## Target density for WMo3Se5S3 (P3m1) and the biaxial strain in the (0001) plane that yields it

For WMo3Se5S3 (P3m1), the biaxial strain in the (0001) plane is changed until the density comes to 6.956 g/cm³, within 0.010 g/cm³. Method: GFN1-xTB. Program: tblite 0.8.0. Runs are available only at 0, +0.8, +1.6 and +2.4 %.

At 0 %, the first run gives 7.054 g/cm³. The value is too high, and stretching a crystal usually lowers its density. So +1.6 % comes next. It gives 6.865 g/cm³.

The last two runs, joined by a straight line, point to about +0.83 %. The closest available setting is +0.8 %, which gives 6.959 g/cm³. That is close enough to 6.956 g/cm³. Search done after three runs.